At what share of Ca replaced by Sr does Ca3SbN (Pm-3m) have a heat capacity at 300 K of 23.93 J/(K·mol of atoms), within 0.04 J/(K·mol of atoms)? PBEsol runs in VASP are used to find out. At 0, 33.3, 66.7 and 100 % a run is possible, and at no other setting.

Starting at 0 % yields 23.03 J/(K·mol of atoms). Already at an end of the range, the first run gave a value that is too low. That leaves settings on one side only. Next is 66.7 %, which gives 23.70 J/(K·mol of atoms).

Drawing a straight line through the last two results puts the target at about 90 %. The run at 100 %, the nearest setting, gives 23.92 J/(K·mol of atoms). Here the search ends, since the result is within the tolerance.